### What biaxial strain in the (001) plane brings ZrHfO4 (Pc) to the wanted strain normal to the plane

The task is to find the biaxial strain in the (001) plane at which ZrHfO4 (Pc) has a strain normal to the plane of -0.381 %, to within 0.070 %. The strain normal to the plane is calculated with PBEsol in VASP. Only the settings -1, -0.5, +0.5 and +1 % are available for the runs, so the answer has to be one of these.

The first run, at -1 %, gives 0.722 %. It is known that a crystal that is stretched in a plane usually gets thinner across it. Since the value so far is too high, this points the search toward -0.5 %, and that setting gives 0.350 %. From a straight line through the two latest points, the target should be near +0.48 %. At +0.5 %, the nearest possible setting, we get -0.351 %. That result is close enough to -0.381 %, and the search stops after three runs.